We search 10 films that contain magnesium for a crystal with a surface energy of 1.0 J/m², accepting deviations up to 0.1 J/m². Each candidate is calculated separately with LDA in VASP 6.6.1. The table below gives, for each candidate, the mean nearest-neighbour distance obtained in earlier calculations.

| candidate | crystal structure | film | mean nearest-neighbour distance (Å) |
|---|---|---|---|
| MgZn3O4(11-20) | P3m1 | 8.0 Å | 1.9006 |
| MgSn(100) | Pmmn | 10.6 Å | 2.9042 |
| Mg4Se3S(11-20) | R3m | 6.2 Å | 2.4489 |
| MgAl2(11-20) | P-3m1 | 7.4 Å | 2.7860 |
| MgTiB4(11-20) | P6/mmm | 6.0 Å | 1.8914 |
| Mg4SiGe(101) | P4/mmm | 7.2 Å | 2.6794 |
| MgZnO2(110) | P4/mmm | 12.6 Å | 2.0897 |
| Mg3Zn2O5(100) | C2/m | 12.8 Å | 1.9957 |
| Mg3Sn(0001) | P6_3/mmc | 5.1 Å | 3.0818 |
| MgB2(11-20) | P6/mmm | 9.1 Å | 1.9134 |

The choice of candidate follows a trend seen in earlier results for films that contain magnesium: where the mean nearest-neighbour distance is larger, the surface energy is mostly lower.

1. The calculation for Mg3Sn(0001), the first candidate, yields 0.6 J/m².
2. Because the last result is too low, we move to MgSn(100), whose mean nearest-neighbour distance of 2.9042 Å is smaller. The calculation yields 0.6 J/m².
3. The result is below the target, so we continue with MgAl2(11-20), a candidate with a smaller mean nearest-neighbour distance (2.7860 Å), and obtain 0.9 J/m².

This lies within the tolerance around the target of 1.0 J/m², so this crystal is the one sought, found after three runs.